Using VASP 6.6.1 at the PBEsol level, I search for the share of Pb replaced by Ag that brings the volume per atom of Pb (fcc) to 19.104 Å³, with a tolerance of 0.700 Å³. Calculations were feasible at 0, 25, 50, 75 and 100 % and at no other setting.

My first run, at 0 %, gives 30.094 Å³. My first result, obtained at one limit of the settings, exceeded the target. With only one direction left to explore, I ran 50 % next and obtained 22.870 Å³. A linear estimate from the last two points gives about 76 %. I therefore run at 75 %, the nearest available setting, and get 19.208 Å³. The result agrees with 19.104 Å³ within the tolerance, which concluded the search. In total I made three runs.

The following table collects these runs in the order I made them.

| share replaced (%) | volume per atom (Å³) |
|---|---|
| 0 | 30.094 |
| 50 | 22.870 |
| 75 | 19.208 |